Question: which of 12 crystals that contain potassium has a transverse speed of sound of 3.995 km/s, within 0.100 km/s? Transverse speed of sound was calculated one candidate at a time with SevenNet-l3i5 in SevenNet. The table lists the mean nearest-neighbour distance for each candidate, from previous calculations.

```
candidate,structure,mean nearest-neighbour distance (Å)
KNaNb2O6,R3,2.064
Cs3KBr4,Im-3m,3.748
K2Mg2SbAs,Imma,3.041
K8NbGaO8,C2/m,2.235
RbKTa2O6,C2/m,2.091
KYF4,R-3m,2.326
KLiTa2O6,Fm-3m,2.164
K2NaSbS4,I-42m,2.661
KSnF3,cubic perovskite,2.549
K2NbSbO6,Amm2,2.147
KBe2BH2O3,R32,1.577
K2TaNbS6,P4/mmm,2.632
```

The choice is guided by earlier results for crystals that contain potassium, where a larger mean nearest-neighbour distance mostly came with a lower transverse speed of sound. The first run, for K2NbSbO6, gives 4.308 km/s. Above target, so the next candidate has a larger mean nearest-neighbour distance: KYF4 at 2.326 Å. It gives 2.809 km/s. Linear estimate from the last two points: mean nearest-neighbour distance about 2.184 Å. Nearest candidate left: KLiTa2O6 at 2.164 Å. Result: 4.041 km/s. That is close enough to 3.995 km/s to be within the tolerance, so this crystal is the one sought.